For GaRu2Bi (P2_1), we search for the strain along [100] under uniaxial stress that yields a density of 12.147 g/cm³ within 0.004 g/cm³, running PBEsol calculations in VASP 6.6.1. Runs are available at -1.5, -0.75, 0, +0.75 and +1.5 % and at no other settings.

We begin at +1.5 % and obtain 12.091 g/cm³. The value so far is too low. Since stretching a crystal usually lowers its density, the search moves to 0 %, which gives 12.139 g/cm³.

We continue in the same direction to -0.75 %, since the last step did not go far enough. It gives 12.161 g/cm³. The neighbouring settings -0.75 % and 0 % give results on either side of 12.147 g/cm³, but neither falls within the tolerance. The closer of the two is 0 %, with 12.139 g/cm³. A straight line between the two results reaches the target at about -0.27 %.